The aim is to find the biaxial strain in its plane at which AlN (single layer) has a band gap of 3.32 eV, within 0.02 eV. Method: PBE in SIESTA 5.4.2. The available settings are -1.6, -0.8, 0, +0.8 and +1.6 %, and no others can be run.

The first run, at 0 %, gives 3.13 eV. The value is below the target. With one run the direction is unknown, so a second run follows at +1.6 %. It gives 2.92 eV.

The last two results, joined by a straight line, hit the target at about -1.45 %. A run at -1.6 %, the nearest setting, gives 3.33 eV. This meets the target of 3.32 eV within the tolerance, and the search ends after three runs.

The table below lists all runs in the order they were made.

```
strain (%)  band gap (eV)
0                    3.13
1.6                  2.92
-1.6                 3.33
```